The strain along [0001] under uniaxial stress is adjusted until the basal-plane product of resistivity and mean free path of Al3Ni2 (P-3m1) lies within 0.010 ×10⁻¹⁶ Ω m² of 11.950 ×10⁻¹⁶ Ω m². Each run uses PBEsol as implemented in the unnamed code. The search is restricted to 0, +1, +2 and +3 %, since runs are possible at these settings alone.

Starting at 0 %, the calculation returns 11.672 ×10⁻¹⁶ Ω m². The first run was made at an extreme setting. Its result was too low. This left only the settings on one side as candidates. The next choice was +1 %, which gave 11.770 ×10⁻¹⁶ Ω m². A linear estimate from the last two results points to about +2.8 %. The run at +3 %, the closest available setting, gives 11.955 ×10⁻¹⁶ Ω m². This result lies within the tolerance, so the search ends here.

The table below lists every run described above, in the order in which it was made.

```
strain (%)	basal-plane product of resistivity and mean free path (×10⁻¹⁶ Ω m²)
0	11.672
1	11.770
3	11.955
```